The task here is to find, among 12 crystals that contain caesium, a crystal whose volume per atom is 16.0 Å³ within 0.9 Å³. Each candidate is calculated in turn with MACE-MPA-0 in MACE.

The table below gives the mean atomic mass of each candidate, which is known beforehand.

```
candidate,structure,mean atomic mass (u)
CsAlSe2,Fd-3m,79.5
Cs2Pt,P6_3/mmc,153.6
CsTaCl3,P6_3/mmc,84.0
CsTlI3,cubic perovskite,143.6
CsNb2BiO7,P4/mmm,58.2
Cs2ScInH6,Fm-3m,43.2
Cs2NaMoF6,Fm-3m,49.9
CsNaCd8Sb6,Pmmm,111.6
Cs2Sr8Si3S5,Fmm2,67.3
Cs2PbO3,Cmcm,86.8
CsAgO,Cmcm,85.6
CsAu3Se2,P-3m1,147.0
```

We know from earlier results that, within crystals that contain caesium, a higher mean atomic mass usually comes with a larger volume per atom, and we let this guide the choice.

The search opens with Cs2PbO3, which gives 23.5 Å³. To bring the value down, the next candidate is CsNb2BiO7, with a lower mean atomic mass, namely 58.2 u. Its result is 16.3 Å³. Since the result falls within the tolerance, the search ends with this crystal.